This search looks for the pressure that brings the density of PtSn (NiAs type) to 13.49 g/cm³ within 0.02 g/cm³. All runs use LDA in Quantum ESPRESSO 7.5. The available settings are 0, 2, 4 and 6 GPa, and runs at settings in between are not possible.

Starting at 0 GPa, the calculation gives 13.32 g/cm³.

The value so far is too low. Because pressure raises the density, the next run uses 2 GPa, which gives 13.49 g/cm³.

Here the result falls within the tolerance around the target 13.49 g/cm³, and the search ends.